The task is to find out at which strain along [100] under uniaxial stress the volume per atom of HfTi5N6 (C2/m) equals 10.06 Å³, within 0.01 Å³, using calculations with MACE-MPA-0 in MACE 0.3.16. One practical point before we go on: calculations can be done only at -1.6, -0.8, 0, +0.8 and +1.6 %.

Our first run is at 0 %. It gives 9.98 Å³. Our result is too low, so we need to move the setting. We know that stretching a crystal usually gives it more volume. That points us to +0.8 %, which gives 10.02 Å³.

With a straight line through the two latest results, we expect the target near +1.60 %. The nearest setting we have is +1.6 %, and there we get 10.06 Å³. We have hit the target of 10.06 Å³ closely enough, so no more runs are needed. In total the search took three runs.